Finding the pressure that gives LaFeS3 (R3m) its target volume per atom

This memo tracks a search: for LaFeS3 (R3m), what pressure brings the volume per atom to 18.4 Å³ within 0.1 Å³? Each run uses PBE in VASP. The settings available for runs are 0, 1.5, 3, 4.5 and 6 GPa, and only those.

The first run, at 0 GPa, gives 20.2 Å³. So far the result is too high. We know that pressure lowers the volume per atom, so that points to 1.5 GPa as the next setting. It gives 19.2 Å³. From the last two runs, a linear estimate lands at about 2.7 GPa. The closest setting we can use is 3 GPa. Result: 18.7 Å³. A straight line through the last two runs reaches the target at about 3.9 GPa. The nearest available setting is 4.5 GPa, which gives 18.3 Å³. That is inside the tolerance, so the search stops here after four runs.